Among 10 crystals of space group R3m that contain tellurium, the aim was to find one with a band gap of 0.400 eV, within 0.040 eV. Each candidate was calculated separately with PBE in FLEUR MaX-R8.1. All crystals had first been relaxed with PBEsol, and these structures were then used for the calculations. The known mean atomic mass of the candidates is listed in the next table.

| candidate | mean atomic mass (u) |
|---|---|
| Ba4GeTe4Se | 121 |
| MgPbTeSe | 110 |
| ZnCdTe2 | 108 |
| K2TeBr3Cl3 | 61 |
| Na2Li2TeO | 34 |
| Cd2TeSe | 108 |
| LiAlTe2 | 72 |
| MnHgTe2 | 128 |
| Hg2TeS | 140 |
| Hg4Te3Se | 158 |

Among crystals of space group R3m that contain tellurium, a higher mean atomic mass had mostly come with a smaller band gap in earlier results, so this trend was followed when picking candidates.

The first calculation was for Na2Li2TeO, and the result was 1.012 eV. Because the result was too high, the search turned to a higher mean atomic mass. LiAlTe2, with a mean atomic mass of 72 u, gave 0.409 eV. This identified the crystal that had been sought, so no more candidates were checked.